**Finding the pressure that gives ZnO (wurtzite) a chosen density**

The density of ZnO (wurtzite) is to be brought to 5.81 g/cm³, within 0.01 g/cm³, by varying the pressure. Each run is a PET-MAD-S 1.6 calculation in UPET 0.3.1. The accessible settings are limited to 0, 2, 4, 6 and 8 GPa.

The search starts at 0 GPa, which gives 5.73 g/cm³. So far the value is too low, and pressure raises the density. Hence the next run uses 4 GPa. Result: 5.87 g/cm³. By a straight line through the last two points, the target lies at about 2.3 GPa. 2 GPa is nearest and gives 5.80 g/cm³. This lies within the tolerance of the target, so no further run is needed. Total: three runs.